The question is at which shear strain between [010] and [100] the mean nearest-neighbour distance of Ni3Sn4 (C2/m) reaches 2.607 Å, within 0.001 Å. Calculations with GAM in VASP answer it. Calculations are available only at 0, +1.2, +2.4 and +3.6 %.

Starting at 0 %, the result is 2.611 Å. The value from the first run, made at an extreme setting, exceeds the target. With the search thus confined to one side, +2.4 % follows and gives 2.602 Å.

A linear estimate from the last two runs puts the target near +1.1 %. The closest setting available is +1.2 %, which gives 2.607 Å. This lies within the tolerance, and the search ends after three runs.